Share of Se replaced by S as a control parameter for the mean nearest-neighbour distance of InSe (R3m)

The aim was to identify the share of Se replaced by S at which InSe (R3m) has a mean nearest-neighbour distance of 2.54 Å, within 0.01 Å. To this end, MACE-MPA-0+D3(BJ) calculations were carried out with MACE 0.3.16. No runs are possible at settings other than 0, 25, 50, 75 and 100 %.

The first calculation, performed at 25 %, yielded 2.63 Å. The first result is above the target, so a second point at 50 % was calculated to find the direction of change. A value of 2.60 Å was obtained. The result moved toward the target without reaching it. A run at 75 %, further in the same direction, gave 2.57 Å. A straight line through the last two runs reaches the target at about 100 %. The nearest available setting, 100 %, gave 2.53 Å. With this value, the target is reproduced within the tolerance, and the search was terminated.